You want to know which of 12 crystals of space group P-3m1 comes to a longitudinal speed of sound of 5.7 km/s, give or take 0.1 km/s. I work through them one at a time with MACE-MPA-0 in MACE 0.3.16.

The table below lists the volume per atom of each candidate from earlier calculations.

| candidate | volume per atom (Å³) |
|---|---|
| Zr3HfRu2N6 | 11.72 |
| YGaCu2O4 | 13.83 |
| Ga3Ag2 | 19.65 |
| Sc5GaN6 | 11.17 |
| HfCrN2 | 10.68 |
| Rb3I2Br | 48.47 |
| In2Fe9GeC3 | 11.42 |
| Zr2AlRu3 | 16.22 |
| YInCu2O4 | 15.25 |
| GaIn2SbAs2 | 23.70 |
| Sr3SO2 | 20.71 |
| MgCdTe2 | 27.87 |

The choice follows a trend from earlier results for crystals of space group P-3m1: a larger volume per atom mostly comes with a lower longitudinal speed of sound. First comes GaIn2SbAs2. Its longitudinal speed of sound is 3.6 km/s. Too low, so I move to a smaller volume per atom. In2Fe9GeC3 has 11.42 Å³ and comes out at 6.5 km/s. The linear estimate from the last two results points to a volume per atom of about 14.81 Å³. YInCu2O4 is nearest among those left, with 15.25 Å³, and comes out at 5.4 km/s. A straight line through the last two results puts the target at a volume per atom of about 14.21 Å³. Of the crystals left, YGaCu2O4 comes nearest (13.83 Å³), and it gives 5.5 km/s. The value is too low. Next is Zr3HfRu2N6, with a smaller volume per atom of 11.72 Å³, and it gives 6.5 km/s. I have no untried candidate left in the range that matters. The data and the search rule put the volume per atom of the wanted crystal between 11.72 Å³ and 13.83 Å³, yet every remaining crystal lies outside that window. YGaCu2O4 comes closest with 5.5 km/s.